How the pressure is chosen to give Al2GaInSbAs3 (Pm) a wanted lattice parameter c

For Al2GaInSbAs3 (Pm), a lattice parameter c of 7.13 Å is wanted, with a tolerance of 0.01 Å. The pressure is changed from run to run, and the lattice parameter c is calculated each time with PBEsol in GPAW. Runs are restricted to a fixed set of settings, namely 0, 1, 2 and 3 GPa.

The first run is made at 0 GPa, and a value of 7.23 Å is obtained. So far the result is too high. It is known that pressure usually shortens the lattice parameters. Accordingly, 1 GPa is tried next, and 7.19 Å is obtained.

The target has not yet been reached, although the last step went the right way. A run further on, at 2 GPa, gives 7.16 Å. From the last two runs, a straight line gives about 3.0 GPa for the target. The closest available setting, 3 GPa, is chosen, and 7.12 Å is found. The target is therefore met within the tolerance, and the search ends here after four runs.